### Matching a target minimum direct gap among crystals of two elements

This brief searches 12 crystals of two elements for one whose minimum direct gap is 1.1 eV, to within 0.1 eV. Each candidate is calculated in turn with rev-vdW-DF2, using VASP.

Earlier calculations give the volume per atom for every candidate, as shown in the table.

| candidate | structure | volume per atom (Å³) |
|---|---|---|
| SnS2 | R-3m | 23.0 |
| HgS | P3_221 | 24.1 |
| As2Se3 | C2/m | 23.8 |
| BeCl2 | CdI2 type | 17.2 |
| ZnO | zinc blende | 12.1 |
| ZrS2 | P6_3mc | 22.7 |
| Tl2O | R-3m | 23.3 |
| BiCl | C2/m | 31.3 |
| Sb2Te3 | P-3m1 | 33.5 |
| MoBr6 | Im-3m | 40.5 |
| GeI4 | P-43m | 43.1 |
| ZrO2 | I4/m | 14.5 |

The choice here is guided by earlier results for crystals of two elements: a larger volume per atom mostly comes with a smaller minimum direct gap. First in line is BiCl, with a calculated value of 0.5 eV. To bring the value up, the search moves to a smaller volume per atom. With 24.1 Å³, HgS is chosen, and it gives 1.2 eV. This crystal meets the target within the tolerance, which ends the search after two runs.